Finding the biaxial strain in the (11-20) plane that gives AlInO3 (R3m) a chosen mean nearest-neighbour distance

For AlInO3 (R3m), I searched for the biaxial strain in the (11-20) plane that gives a mean nearest-neighbour distance of 1.9361 Å within 0.0020 Å, using calculations with AM05 in SIESTA. The settings available to me were -3, -2, -1 and 0 %, and no others.

At 0 %, where I began, the value came out as 1.9491 Å. The value so far was too high. Since stretching a crystal usually moves its atoms apart, I moved to −1 %, which gave 1.9369 Å. That is close enough to the target of 1.9361 Å, and the search ended after two runs.